Using PBE in VASP, I look for the pressure at which the density of Ba2SrTi3O9 (Cmmm) equals 6.069 g/cm³, within 0.020 g/cm³. Keep in mind that the calculations cover just 0, 4, 8, 12 and 16 GPa. Values in between were not computed.

At 4 GPa, the first result is 5.773 g/cm³. With the value too low, I look at what we know: pressure raises the density. This points me to 8 GPa, and that run gives 5.896 g/cm³. I fit a straight line to the last two runs and read off about 13.6 GPa. The run at 12 GPa, the nearest available setting, gives 6.010 g/cm³. I moved in the right direction but fell short, so the next run is at 16 GPa, further on. It gives 6.118 g/cm³. No setting reaches the target within the tolerance. The neighbouring settings 12 GPa and 16 GPa give results on either side of 6.069 g/cm³, but neither is close enough. The closest is 16 GPa, with 6.118 g/cm³. A straight line between the two results reaches 6.069 g/cm³ at about 14.2 GPa.